## Search over biaxial strain in the (001) plane for the target volume per atom of MnS (I-4m2)

Runs with PBE in Quantum ESPRESSO determine at which biaxial strain in the (001) plane the volume per atom of MnS (I-4m2) equals 20.82 Å³, within 0.03 Å³. The search is limited to the settings -2, -1, 0, +1 and +2 %.

We start at 0 % and obtain 20.66 Å³.

The value so far is too low. Since stretching a crystal usually gives it more volume, the search moves to +1 %, which gives 20.80 Å³. The target of 20.82 Å³ is met within the tolerance, so no further run is needed.